Among 13 crystals that contain nitrogen, we looked for one with an effective hole mass of 0.48 mₑ, within 0.04 mₑ. The effective hole mass was calculated with vdW-DF-cx in SIESTA, candidate by candidate. A prior relaxation with PBEsol supplied the crystal structures.

Earlier work had computed the minimum direct gap for all candidates. The values follow.

<table>
<tr><th>candidate</th><th>structure</th><th>minimum direct gap (eV)</th></tr>
<tr><td>Hf3Si3N8</td><td>R3</td><td>2.719</td></tr>
<tr><td>ScInN2</td><td>R-3m</td><td>1.492</td></tr>
<tr><td>Sc4AlInN6</td><td>Cm</td><td>1.382</td></tr>
<tr><td>Hf3N2O3</td><td>Cmcm</td><td>3.385</td></tr>
<tr><td>Si3Pb3N8</td><td>R3</td><td>0.444</td></tr>
<tr><td>YSc4InN6</td><td>Cm</td><td>1.125</td></tr>
<tr><td>CaAsCN</td><td>R3m</td><td>1.529</td></tr>
<tr><td>Sc3In2N5</td><td>R-3m</td><td>1.846</td></tr>
<tr><td>YSc2GaN4</td><td>C2/m</td><td>0.422</td></tr>
<tr><td>Al4GaIn7N12</td><td>P3m1</td><td>0.597</td></tr>
<tr><td>MgGeN2</td><td>Pna2_1</td><td>2.855</td></tr>
<tr><td>AlGa2In3N6</td><td>P31m</td><td>0.661</td></tr>
<tr><td>Mg2SiSnN4</td><td>I-4</td><td>2.591</td></tr>
</table>

For crystals that contain nitrogen, earlier data linked minimum direct gap and effective hole mass. A larger minimum direct gap mostly came with a larger effective hole mass. That guided which candidate we tried.

1. Al4GaIn7N12 was calculated first. The effective hole mass was 0.24 mₑ.
2. This was too low. We picked Sc4AlInN6, with a larger minimum direct gap of 1.382 eV. The result was 0.55 mₑ.
3. A straight line through the last two results put the target at a minimum direct gap of about 1.205 eV. Of the crystals left, YSc4InN6 came nearest, with 1.125 eV. It gave 0.47 mₑ.

This crystal met the target of 0.48 mₑ. The search ended.